The question for this entry: at which share of Ba replaced by Sr does the volume per atom of Ba3Zr2SnO9 (Cmmm) reach 14.295 Å³, within 0.030 Å³? We answer it with rigid-ion Morse calculations in LAMMPS 22 Jul 2025. Runs are possible only at 0, 33.3, 66.7 and 100 %.

The first run, at 0 %, gives 14.535 Å³.

Because the first run already used an extreme setting and its value was too high, the search can only move in one direction. We tried 33.3 % next, which gives 14.377 Å³.

Since the last step fell short, the next setting is 100 %, beyond it. It yields 14.085 Å³.

A straight line through the last two runs reaches the target at about 52 %. The nearest setting we can use is 66.7 %, and it gives 14.239 Å³.

Between the neighbouring settings 33.3 % and 66.7 % the result passes through 14.295 Å³, but neither run lands within the tolerance. The nearest is 66.7 % with 14.239 Å³. A straight line between the two results puts the crossing at about 53 %. No setting is found.